### Finding a crystal with a set c-axis product of resistivity and mean free path among crystals of two elements

One of 10 crystals of two elements is wanted whose c-axis product of resistivity and mean free path is 20.9 ×10⁻¹⁶ Ω m² within 4.0 ×10⁻¹⁶ Ω m². The c-axis product of resistivity and mean free path comes from optB88-vdW runs in SIESTA, one crystal per run. The candidates and their volumes per atom, as obtained in earlier calculations:

```
candidate,structure,volume per atom (Å³)
CuAg,WC type,15.1
TaS2,R-3m,20.0
Cu2Pt,CdI2 type,13.4
TaAl,P4/mmm,16.9
CaSi2,R-3m,22.7
NbS2,R-3m,20.1
Ag2Pt,CdI2 type,16.9
AgPd,WC type,16.5
PtRu,P4/mmm,14.8
ZrH2,I4/mmm,9.2
```

The volume per atom serves as a guide here, since earlier results for crystals of two elements show that a larger volume per atom mostly comes with a larger c-axis product of resistivity and mean free path. The calculation for TaS2, the first candidate, yields 131.1 ×10⁻¹⁶ Ω m². The result is above the target. We move to a smaller volume per atom and take ZrH2 (9.2 Å³), which gives 18.5 ×10⁻¹⁶ Ω m². This is the crystal that was looked for. Total: two runs.